This search covers 8 crystals of four elements. We seek an electronic permittivity of 7.53 within 0.10. Each candidate is calculated in turn with r2SCAN in the unnamed plane-wave code.

The band gap of the candidates, from earlier calculations, is listed below.

```
candidate   structure  band gap (eV)
LuY2ScO6           Cm           4.50
Y2ScAg3O6        C2/m           2.74
Mg2Zn2CdS5       Imm2           2.66
Ca2H3NO6        P-62m           3.37
GaCuSiSe4         I-4           1.88
YGa2BN4          P3m1           2.06
BaCaHf2O6        Amm2           4.32
Ta2ZnCd3N6       C2/m           1.43
```

This trend holds for crystals of four elements in earlier results: a larger band gap mostly means a lower electronic permittivity. It guides the next choice. The first candidate is Ca2H3NO6. Its electronic permittivity comes out at 2.83. Since this is too low, a crystal with a smaller band gap is taken next: Ta2ZnCd3N6, with a band gap of 1.43 eV, which gives 9.94. A linear estimate from the last two results points to a band gap near 2.09 eV. The closest remaining candidate is YGa2BN4 (2.06 eV). Its result is 6.62. A straight line gives about 1.89 eV for the band gap. Among the remaining crystals, GaCuSiSe4 (1.88 eV) is nearest. The result is 7.47. The tolerance is met. The search is complete after four runs.